At which biaxial strain in the (001) plane does Cu2HgGeS4 (I-42m) attain a density of 5.47 g/cm³, to within 0.01 g/cm³? This was determined from r2SCAN calculations performed with VASP 6.6.1. Calculations are available only at the following settings: -2, -1, 0, +1 and +2 %.

The first setting, +2 %, gives a value of 5.44 g/cm³. Because stretching a crystal usually lowers its density, a value that is too low indicates on which side the target lies. The next run was therefore made at 0 % and yielded 5.51 g/cm³. Drawing a straight line through the two most recent runs gives an estimate of about +1.1 %. The nearest setting available is +1 %, which yields 5.48 g/cm³. This lies within the tolerance of the target value, and the search therefore stops here.